At which biaxial strain in the (0001) plane does the mean nearest-neighbour distance of BaLiAs (P-6m2) reach 2.930 Å, within 0.006 Å? Calculations with RPBE in SIESTA 5.4.2 answer this. We can compute the crystal only at -2.4, -1.2, 0, +1.2 and +2.4 %.

A first calculation at +2.4 % yields 3.018 Å. The value so far is too high. Since stretching a crystal usually moves its atoms apart, the next run moves to 0 %, which gives 2.962 Å.

Fitting a straight line to the last two runs, we expect the target at about −1.4 %. The run at −1.2 %, the nearest setting, returns 2.934 Å. This result lies close enough to the target of 2.930 Å, and the search ends after three runs.